# Searching crystals that contain titanium for a wanted band gap

Goal: find a crystal among 12 crystals that contain titanium with a band gap of 0.39 eV ± 0.03 eV. Each candidate gets its own GFN1-xTB run in tblite. For reference, the mean atomic mass of each candidate, known beforehand:

| candidate | structure | mean atomic mass (u) |
|---|---|---|
| TiO | Pm-3m | 31.9 |
| TiSi2N4 | R3m | 22.9 |
| TiSi4C5 | I-4m2 | 22.0 |
| Ti2O | CdI2 type | 37.2 |
| Ti2NbMoS8 | C2/m | 45.1 |
| TiO2 | fluorite | 26.6 |
| TiSi4C5 | P3m1 | 22.0 |
| TiNbMo2S8 | P3m1 | 49.1 |
| ZrHfTi2Se8 | Pmm2 | 83.1 |
| TiSi4GeN8 | Pm | 24.6 |
| TiS | WC type | 40.0 |
| TiSi3C4 | P-4m2 | 22.5 |

For crystals that contain titanium, previous results show the band gap is mostly smaller where the mean atomic mass is higher. We use this to pick the next candidate.

I started with TiSi4GeN8, which gives a band gap of 1.24 eV. That's too high, so next is a crystal with a higher mean atomic mass: TiNbMo2S8, at 49.1 u. It gives 0.00 eV. A straight line through the last two results puts the target at a mean atomic mass of about 41.4 u. Among the remaining candidates, TiS comes nearest, at 40.0 u. It gives 0.00 eV. Too low. Going to a lower mean atomic mass, I picked TiO2 (26.6 u), which gives 0.44 eV. The last two results, joined by a straight line, point to a mean atomic mass of about 28.1 u. Among the candidates left, TiO is nearest, with 31.9 u, and gives 0.00 eV. Nothing found after five runs. The goal was 0.39 eV, and the results point to a mean atomic mass somewhere between 26.6 u and 31.9 u. No candidate left to try sits in that range. The nearest value came from TiO2, with 0.44 eV.